**Finding the biaxial strain in the (0001) plane that gives Si3Ge3N8 (R3) a chosen strain normal to the plane**

For Si3Ge3N8 (R3), a strain normal to the plane of -0.4 % is targeted, with a tolerance of 0.1 %. The biaxial strain in the (0001) plane is varied, and each setting is calculated with PBEsol in VASP. Each calculation must use one of the settings -1.5, -0.75, +0.75 and +1.5 %. Settings outside this list are not available.

A first calculation is made at -1.5 %. It yields 0.8 %. The value obtained so far was too high. It is known that a crystal that is stretched in a plane usually gets thinner across it. The next run therefore used -0.75 %, on the side this points to. It gave 0.4 %.

A linear estimate from the last two results points to about +0.75 %. The run at +0.75 %, the closest available setting, gives -0.4 %. This result lies within the tolerance, so the search ends here.